For H3C8NOF2 (P2_1/c), the goal is a band gap of 0.85 eV, with a tolerance of 0.01 eV. The setting to vary is the pressure, and each run is an optPBE-vdW calculation in VASP. The available runs cover 0, 2, 4 and 6 GPa and nothing in between.

A first run at 0 GPa returns 0.96 eV.

The search began at one boundary of the settings, where the value proved too high. Moving to the only side left, it tries 4 GPa and finds 0.87 eV.

Since the last step helped but fell short, the next run is at 6 GPa, further in the same direction. It returns 0.84 eV.

This result falls inside the tolerance, and the search stops here.